**Searching point defects in crystals that contain sulfur for a target change in volume per atom**

Using PBE+D3 in SIESTA, the change in volume per atom is calculated candidate by candidate until one of the 10 point defects in crystals that contain sulfur comes within 0.20 % of 1.91 %.

Listed below is the distance to the site's neighbours of the candidates, as found in earlier calculations.

| candidate | crystal structure | defect | mean distance to neighbours (Å) |
|---|---|---|---|
| Mg2Hg2SeS3 | P3m1 | 25% Al | 2.42 |
| ZnHgS2 | P3m1 | 12.5% Sb | 2.69 |
| Cd4Se3S | Cm | 16.7% As | 2.60 |
| ZnCd2SeS2 | Imm2 | 10% In | 2.59 |
| Ga2SeS | R3m | Sb-doped, cell of 28 atoms | 2.63 |
| Cu2ZnSnS4 | I-4 | 25% Cl | 2.60 |
| Zn2CdS3 | I-4m2 | Au-doped, cell of 30 atoms | 2.48 |
| Cd4SeS3 | P-43m | Cl-doped, cell of 32 atoms | 2.79 |
| SnSeS | P-3m1 | I-doped, cell of 24 atoms | 3.07 |
| Zn2SeS | R3m | 25% P | 2.33 |

Earlier results for point defects in crystals that contain sulfur show that those with a larger distance to the site's neighbours mostly have a larger change in volume per atom. This guides the choice of candidates.

Starting with ZnCd2SeS2 with 10% In, the calculation gives 1.49 %. Too low. The search turns to Sb-doped Ga2SeS, whose distance to the site's neighbours of 2.63 Å is larger, and finds 1.84 %. That makes it the crystal sought, and the search stops after two runs.